**Finding the share of Si replaced by C that gives Si (diamond) the wanted lattice parameter a**

We're searching for the share of Si replaced by C that gives Si (diamond) a lattice parameter a of 4.4207 Å, plus or minus 0.0900 Å, by running PET-OMat-S in UPET at several settings. We can only run the calculation at a fixed set of settings, namely 0, 37.5, 50, 87.5 and 100 %.

At 87.5 %, the first calculation comes out at 3.8150 Å.

The result is too low. To find out which direction helps, we make a second run at 100 %, which comes out at 3.5738 Å.

Using a straight line through the two latest runs, we'd expect the target at about 56 %. We run the nearest setting, 50 %, and get 4.3761 Å.

This is close enough to the target of 4.4207 Å, and we can stop.